Looking through crystals of space group R-3m for the Young's modulus we are after

We have 11 crystals of space group R-3m. We want one with a Young's modulus of 67.68 GPa, give or take 10.00 GPa. Each candidate is calculated separately with PBE in GPAW. First, the known values. Earlier calculations give each candidate's mean nearest-neighbour distance, as listed here.

```
candidate	mean nearest-neighbour distance (Å)
LuY2B6	2.14
K2HCl	2.98
AlAgO2	1.99
ZrTaB2	2.34
MnS	2.57
SiC	1.76
CdPbSe2	2.94
KSbS2	2.90
Pb2TeSe	3.16
AlNi	2.51
Ti2MoB6	1.96
```

Among crystals of space group R-3m, earlier results link the two properties. A larger mean nearest-neighbour distance mostly comes with a lower Young's modulus. That guides the next choice.

1. We calculate ZrTaB2 first and get 304.73 GPa.
2. That is too high. So we want a crystal whose mean nearest-neighbour distance is larger. We take CdPbSe2, with a mean nearest-neighbour distance of 2.94 Å. It gives 56.52 GPa.
3. A linear estimate from the last two points says the mean nearest-neighbour distance should be about 2.91 Å. The closest remaining candidate is KSbS2, with 2.90 Å. Its result is 60.19 GPa.

This is close enough to 67.68 GPa. So this crystal is the one we wanted.